The aim is to find, among 15 crystals of three elements, one with a maximum zone-centre phonon frequency without LO shift of 248.68 cm⁻¹, within 20.00 cm⁻¹. Candidates are calculated one by one with PBE in GPAW 26.7.0. Known values of the bulk modulus, from earlier calculations:

| candidate | bulk modulus (GPa) |
|---|---|
| MgCdTe2 (P3m1) | 33.9 |
| NbTlC2 (P6_3mc) | 101.9 |
| InB3P4 (P-43m) | 117.7 |
| Ag4I3Cl (Pm-3m) | 36.4 |
| Al4As3P (P-43m) | 71.1 |
| SrPbF4 (R-3m) | 65.7 |
| Sc3AlGe (Pm-3m) | 60.7 |
| LiInS2 (I-42d) | 37.9 |
| Al2SbP (P3m1) | 61.4 |
| Cs3Br2Cl (P-6m2) | 10.7 |
| Mg3ZnSe4 (Pm-3m) | 63.3 |
| Hg2TeSe (P3m1) | 37.6 |
| Sc3GaSi (Pm-3m) | 59.3 |
| Li2AlIn (Heusler) | 38.0 |
| B2SbAs (P-4m2) | 112.2 |

In earlier results for crystals of three elements, bulk modulus and maximum zone-centre phonon frequency without LO shift mostly rise together. A candidate with a higher bulk modulus is therefore expected to have a higher maximum zone-centre phonon frequency without LO shift.

The first candidate is NbTlC2, with a maximum zone-centre phonon frequency without LO shift of 758.12 cm⁻¹.

Above the target. MgCdTe2 has a lower bulk modulus, 33.9 GPa, and gives 236.79 cm⁻¹.

The result lies within the tolerance, so this is the crystal being sought.